We ask at which thickness of a film with (100) faces the electron affinity of NaNO2 (Imm2) reaches 2.50 eV, within 0.01 eV, and answer this with HSE06@PBE calculations in GPAW 26.7.0. The crystal structures had been relaxed with r2SCAN before these calculations. Runs are available at 3.5, 5.3, 7.1 and 8.9 Å and at no other settings.

The first run, at 5.3 Å, gives 2.33 eV. The value lies below the target. With only one point we cannot tell the direction, so we tried 3.5 Å next and obtained 2.24 eV. That step moved away from the target, so we turned around and tried 8.9 Å, which yields 2.50 eV. That result lies within the tolerance, and no further runs were needed. The search took three runs in total.